**On the choice of pressure for a specified lattice parameter c in Si5Ge6Pb (P3m1)**

Calculations with PBEsol, carried out in the unnamed plane-wave code, are used to find the pressure at which Si5Ge6Pb (P3m1) has a lattice parameter c of 19.8235 Å, to within 0.0080 Å. At settings other than 0, 0.5, 1 and 1.5 GPa, no runs could be done.

The calculation at 0 GPa serves as a starting point and gives 19.9292 Å.
It is known that pressure usually shortens the lattice parameters. With the current value too high, the search therefore moves to 1 GPa, where the result is 19.8419 Å.
The last step went in the right direction but not far enough. The next run is at 1.5 GPa, further along, and gives 19.8008 Å.
The search ends without a setting that satisfies the tolerance. The results for 1 GPa and 1.5 GPa, which are neighbours in the available range, enclose the target of 19.8235 Å. The closer one belongs to 1 GPa and equals 19.8419 Å. The linear estimate for the target is 1.22 GPa.